The target is a maximum zone-centre phonon frequency without LO shift of 361.65 cm⁻¹, with a tolerance of 20.00 cm⁻¹, among 9 crystals of space group Cmmm. Each candidate is calculated in turn with PET-OMAD-S in UPET. From earlier calculations, the candidates have the following values of the volume per atom.

```
candidate	volume per atom (Å³)
Ti4Al3Si	15.26
AlWO4	9.93
MoSe2O9	12.99
AlWSe4	21.86
ZrHf2NbN4	11.25
V4C3O	8.81
AlWS4	18.57
TlSbI4	44.73
Zr4C3O	12.46
```

Guided by earlier results for crystals of space group Cmmm, the search assumes that a larger volume per atom mostly means a lower maximum zone-centre phonon frequency without LO shift. The search begins with V4C3O, which gives 789.71 cm⁻¹. Too high. The search turns to AlWSe4, whose volume per atom of 21.86 Å³ is larger, and finds 362.68 cm⁻¹. With this result, the search has found its crystal.